### Which of the crystals that contain bromine comes closest to the target mean nearest-neighbour distance

Which of 10 crystals that contain bromine has a mean nearest-neighbour distance of 3.01 Å, within 0.02 Å? To answer this, we calculated the mean nearest-neighbour distance of the candidates one at a time, with rev-vdW-DF2 in VASP.

We started from the known mean atomic mass of all candidates, given in the table below.

| candidate | structure | mean atomic mass (u) |
|---|---|---|
| GeBr4 | P-43m | 78 |
| SnPbBr4 | P2/m | 108 |
| SnBr2 | Pnma | 93 |
| Ga2BiBr | P-6m2 | 107 |
| Ru2Br3Cl3 | Amm2 | 69 |
| NaInBrCl | Amm2 | 63 |
| MoSiBr4N2 | Amm2 | 59 |
| InCuBr4 | C2/m | 83 |
| MgBr2 | CdI2 type | 61 |
| CrGaS2Br2 | Pmm2 | 58 |

Among crystals that contain bromine, a higher mean atomic mass has generally gone together with a larger mean nearest-neighbour distance in earlier results, so the search was steered accordingly. For MgBr2, the first candidate, the mean nearest-neighbour distance turned out to be 2.68 Å. This is too low, so we turned next to a crystal with a higher mean atomic mass, namely InCuBr4, whose mean atomic mass is 83 u. It gave 2.67 Å. The calculation for InCuBr4 did not follow the rule of thumb and led away from the target, so the mean atomic mass cannot be the whole story. We pressed on with the remaining candidates. As that fell short of the target, Ga2BiBr followed, a crystal with a higher mean atomic mass (107 u), and it gave 2.72 Å. The result was too low. We therefore chose a candidate with a higher mean atomic mass, SnPbBr4 with 108 u, and obtained 3.02 Å. The search therefore stopped with this crystal as the one being looked for.